### Tuning the strain normal to the plane of Co2Ni3Si10 (C2/m) by biaxial strain in the (001) plane

This search looks for the biaxial strain in the (001) plane that brings the strain normal to the plane of Co2Ni3Si10 (C2/m) to 2.47 %. A deviation of up to 0.20 % is accepted. All runs use PET-OMat-S in UPET. Runs were possible only at the settings -2, -1, +1 and +2 %.

A first calculation at +1 % returns -1.11 %.

The value obtained so far is too low. Since a crystal that is stretched in a plane usually gets thinner across it, the search moves to -2 %. This run gives 2.48 %.

The result is within the tolerance. No further runs are needed.

By interpolation, the setting for exactly 2.47 % is about -1.99 %.